**Matching a wanted elastic constant C33 within crystals of space group P3m1**

The target is an elastic constant C33 of 153 GPa, within 20 GPa. The candidates are 12 crystals of space group P3m1. Each is calculated in turn with SevenNet-l3i5 in SevenNet.

From earlier calculations we have the following volumes per atom.

| candidate | volume per atom (Å³) |
|---|---|
| ScAlN2 | 12.581 |
| Si2Sn3Pb3 | 35.134 |
| CoNiRuGe6 | 15.692 |
| Si7SnC8 | 11.188 |
| MnZnO2 | 13.242 |
| Hf3Al2W3C4 | 14.019 |
| Si3Sn4C | 25.047 |
| ScGaInN3 | 11.595 |
| NbVCN | 10.181 |
| MnCoRu2Ge2 | 13.221 |
| Ta2VWP4 | 15.114 |
| ZnPbTeSe | 33.185 |

The choice rests on earlier results for crystals of space group P3m1. There, a larger volume per atom mostly comes with a lower elastic constant C33.

The first candidate is Si3Sn4C. Its elastic constant C33 comes out as 113 GPa.

The result lies below the target. So we move to a smaller volume per atom. CoNiRuGe6, with 15.692 Å³, gives 150 GPa.

This crystal is the one we were looking for. The search ends.